This search went through 9 films with (010) faces to find one with a band gap of 2.1 eV, within 0.1 eV, with the band gap obtained for each candidate in turn from PBEsol calculations in Quantum ESPRESSO. We started from the mean nearest-neighbour distance of the candidates, which earlier calculations had already provided, as given below.

<table>
<tr><th>candidate</th><th>crystal structure</th><th>film</th><th>mean nearest-neighbour distance (Å)</th></tr>
<tr><td>NiGe(010)</td><td>Pnma</td><td>3.5 Å</td><td>2.36</td></tr>
<tr><td>Sr2ZnWO6(010)</td><td>P2_1/c</td><td>11.2 Å</td><td>1.99</td></tr>
<tr><td>AlBN2(010)</td><td>Cm</td><td>8.1 Å</td><td>1.57</td></tr>
<tr><td>CsO(010)</td><td>Immm</td><td>9.5 Å</td><td>2.17</td></tr>
<tr><td>AlGaInP3(010)</td><td>Cm</td><td>3.9 Å</td><td>2.33</td></tr>
<tr><td>PdSeS(010)</td><td>P2_1/c</td><td>5.8 Å</td><td>2.26</td></tr>
<tr><td>NiPtSiGe(010)</td><td>Pmc2_1</td><td>5.9 Å</td><td>2.32</td></tr>
<tr><td>GaAuO3(010)</td><td>Cc</td><td>12.5 Å</td><td>1.91</td></tr>
<tr><td>TiCoSi4(010)</td><td>Amm2</td><td>3.5 Å</td><td>2.34</td></tr>
</table>

The choice of the next candidate followed earlier results for films with (010) faces, in which a larger mean nearest-neighbour distance was mostly accompanied by a smaller band gap.

The calculation for the first candidate, GaAuO3(010), gave 1.4 eV. That was too low, so a crystal with a smaller mean nearest-neighbour distance came next: AlBN2(010), whose mean nearest-neighbour distance was 1.57 Å. It gave 2.1 eV. With this result close enough to 2.1 eV, the search among the crystals was complete.